At what share of Rh replaced by Ag does the volume per atom of ScRh (CsCl type) reach 18.635 Å³, within 0.100 Å³? We answer this with LDA calculations in Quantum ESPRESSO. We can carry out calculations at 0, 25, 50, 75 and 100 %, and at no other settings.

The run at 0 % comes out at 15.678 Å³. The opening run used the end setting and fell short. Only one side of the range is left to try, so the next run uses 25 %, giving 16.337 Å³. The change was in the right direction but too small, so the next run is at 50 %, giving 17.035 Å³. The result moved towards the target without reaching it. Going further, to 75 %, gives 17.776 Å³. Since the last step did not go far enough, we went on to 100 %. It gives 18.582 Å³. This is close enough to 18.635 Å³, and the search ends after five runs.